Here the task is to tune the biaxial strain in the (100) plane until the strain normal to the plane of Si4Ge2SnC3 (Imm2) is 0.411 %, within 0.040 %. The runs are done with r2SCAN+rVV10 in VASP. The available runs cover -1, -0.5, +0.5 and +1 %, and no other settings.

We start at -0.5 % and get 0.216 %. The current value is too low. We know that a crystal that is stretched in a plane usually gets thinner across it. That points to -1 % as the next setting, and it gives 0.412 %.

That is close enough to the target of 0.411 %, and we stop after two runs. For exactly 0.411 %, interpolating between the runs gives a setting of about -0.997 %.